**What strain along [1-100] under uniaxial stress gives NaCoO2 (R-3m) the wanted maximum zone-centre phonon frequency without LO shift**

Aim of these runs: find the strain along [1-100] under uniaxial stress at which the maximum zone-centre phonon frequency without LO shift of NaCoO2 (R-3m) comes to 567.6 cm⁻¹ within 0.5 cm⁻¹. Method: PBEsol, program: VASP 6.6.1. Runs are possible at 0, +1, +2 and +3 % only, so I have to work with those points.

At 0 % the first run gives 576.7 cm⁻¹. With the first run at an end of the range and its value too high, only settings on one side remain. I tried +2 % and got 570.4 cm⁻¹.

Taking the last two points as a straight line puts the target at roughly +2.9 %, so I go to +3 %, the nearest setting. It gives 567.3 cm⁻¹. The result matches the target of 567.6 cm⁻¹ closely enough, so I end the search.